We want to find the strain along [110] under uniaxial stress at which the maximum zone-centre phonon frequency without LO shift of TiAl3 (Cu3Au type) reaches 372.2 cm⁻¹, within 2.0 cm⁻¹. To answer this, we run r2SCAN calculations in VASP 6.6.1. The settings open to us are limited to -3, -2, -1 and 0 %, so only these can be considered.

The first run, at -3 %, gives 387.8 cm⁻¹. Too high at the first, end-of-range setting. That leaves settings on one side only. The next, -1 %, gives 368.6 cm⁻¹. The target lies between the results at -3 % and -1 %, so we try -2 %, which lies between them. It gives 377.3 cm⁻¹. No available setting meets the target of 372.2 cm⁻¹. It lies between the results for the neighbouring settings -2 % and -1 %, yet both miss it by more than the tolerance. The best we can offer is -1 %, which gives 368.6 cm⁻¹, and a linear interpolation puts the target at roughly -1.4 %.